The question is at which biaxial strain in the (0001) plane the volume per atom of LiAu4 (R-3m) reaches 17.28 Å³, within 0.01 Å³. Calculations with SevenNet-l3i5 in SevenNet 0.13.0 are used to answer it. Runs can be carried out at -1.5, -1, -0.5 and 0 %, and at no other setting.

Starting at -0.5 %, the calculation returns 17.36 Å³. So far the value is too high. The relevant fact is that stretching a crystal usually gives it more volume. Accordingly, -1.5 % is tried next. Its result is 17.18 Å³.

Fitting a straight line through the last two runs suggests about -0.94 %. At -1 %, the nearest available setting, the value is 17.28 Å³. This result is within the tolerance. No further run is needed.